The search is for a crystal among 12 films with (111) faces whose surface energy is 0.84 J/m² within 0.10 J/m². Calculations with PBEsol in Quantum ESPRESSO are done for one candidate at a time. From earlier calculations, mean nearest-neighbour distance is available for every candidate and is given in the table below.

```
candidate	crystal structure	film	mean nearest-neighbour distance (Å)
IrSi2(111)	fluorite	16.4 Å	2.432
Ir(111)	fcc	6.6 Å	2.658
BaCl2(111)	fluorite	16.7 Å	3.121
Fe(111)	bcc	4.8 Å	2.367
AgAu3(111)	Cu3Au type	4.7 Å	2.870
NiW3(111)	Cu3Au type	6.7 Å	2.675
CoSi2(111)	fluorite	18.4 Å	2.291
K(111)	bcc	9.0 Å	4.377
CdF2(111)	fluorite	15.6 Å	2.335
NiSi2(111)	fluorite	6.2 Å	2.305
ScIn3(111)	Cu3Au type	10.3 Å	3.068
Au(111)	bcc	13.1 Å	2.736
```

Among films with (111) faces, surface energy mostly falls as mean nearest-neighbour distance rises according to earlier results. This trend was used to pick the next candidate.

Starting with K(111), a value of 0.15 J/m² is found.

This is too low, so a crystal with a smaller mean nearest-neighbour distance is taken next: BaCl2(111), with a mean nearest-neighbour distance of 3.121 Å. It gives 0.20 J/m².

To bring the result up, Au(111) was tried, having a smaller mean nearest-neighbour distance of 2.736 Å. It gives 1.22 J/m².

The linear estimate based on the last two points gives a mean nearest-neighbour distance of about 2.879 Å. Among the candidates not yet calculated, AgAu3(111) is closest at 2.870 Å. It gives 1.00 J/m².

A linear estimate from the last two results places the target near a mean nearest-neighbour distance of 2.967 Å. The closest remaining candidate is ScIn3(111), at 3.068 Å, which gives 0.73 J/m².

No crystal meeting the criterion was identified in five runs. The required mean nearest-neighbour distance is estimated to lie between 2.870 Å and 3.068 Å, judging from the results obtained and the rule followed in the search. None of the candidates not yet computed has a value in that range. The best result was recorded for ScIn3(111): 0.73 J/m².